C11F7 (C2/m): lattice parameter a controlled by pressure

Which pressure gives C11F7 (C2/m) a lattice parameter a of 8.3625 Å, to within 0.0300 Å? r2SCAN+D3(BJ) runs in the unnamed code settle this. Only the settings 0, 2, 4 and 8 GPa are available for runs.

At 0 GPa the first run gives 8.8758 Å. So far the value is too high, and pressure usually shortens the lattice parameters. Hence the next run uses 4 GPa. Result: 8.5294 Å. Right direction, too short a step. Going further, to 8 GPa, gives 8.3639 Å. This lies within the tolerance of the target, so no further run is needed. Total: three runs.